### Selecting a crystal with a target substitution energy from gallium-doped crystals

This section seeks, among 11 gallium-doped crystals, a crystal whose substitution energy equals 0.95 eV to within 0.07 eV, with each candidate calculated in turn using r2SCAN as implemented in GPAW. The change in volume per atom of each candidate, known from earlier calculations, is listed in the following table.

```
candidate	crystal structure	defect	change in volume (%)
PdIrGe	P4/nmm	Ga-doped, cell of 24 atoms	-0.004
ZrSiC2	R3m	Ga-doped, cell of 28 atoms	1.280
Si3Ge	Pmma	Ga-doped, cell of 32 atoms	0.583
HfSiC2	R3m	Ga-doped, cell of 28 atoms	1.266
Ti3Al	P6_3/mmc	Ga-doped, cell of 24 atoms	-0.373
Si5Ge6Sn	Pm	Ga-doped, cell of 24 atoms	0.515
Si2Ge3C	P3m1	Ga-doped, cell of 24 atoms	-0.004
WMoSi4	P2	Ga-doped, cell of 36 atoms	0.542
Si5Ge7	P3m1	Ga-doped, cell of 36 atoms	0.419
CaAl2	cubic Laves	Ga-doped, cell of 24 atoms	-0.283
TaGe2B	P3m1	Ga-doped, cell of 36 atoms	0.028
```

Earlier results for gallium-doped crystals show that those with a larger change in volume per atom mostly have a higher substitution energy, and this trend guides the choice of candidates.

The first candidate is Ga-doped HfSiC2, and its substitution energy is calculated to be 1.61 eV. Because the value exceeds the target, Ga-doped WMoSi4 is tried next, since its change in volume per atom of 0.542 % is smaller. It returns 0.03 eV. With the value too low, the next choice is Ga-doped Si3Ge, which has a larger change in volume per atom of 0.583 % and gives 0.68 eV. After three runs, the search ends without a match. Taken together with the rule that guided the selection, the results so far place the wanted crystal at a change in volume per atom between 0.583 % and 1.266 %, yet none of the candidates still untried falls within that interval. The closest result obtained was that of Ga-doped Si3Ge, at 0.68 eV.